The aim here is to find the pressure at which Cr2O3 (R-3c) has a lattice parameter a of 5.0478 Å, within 0.0040 Å. The calculations use PET-OMat-S in UPET 0.3.1. Runs exist for 0, 2.5, 5, 7.5 and 10 GPa and for no other settings.

A first calculation at 2.5 GPa comes out at 5.0686 Å. The value so far is too high. Since pressure usually shortens the lattice parameters, the next setting to try is 7.5 GPa, which gives 5.0329 Å.

The last two points, joined by a straight line, hit the target at about 5.4 GPa. At 5 GPa, the nearest setting on offer, the result is 5.0502 Å. That counts as a match for the target, and the search ends here after three runs.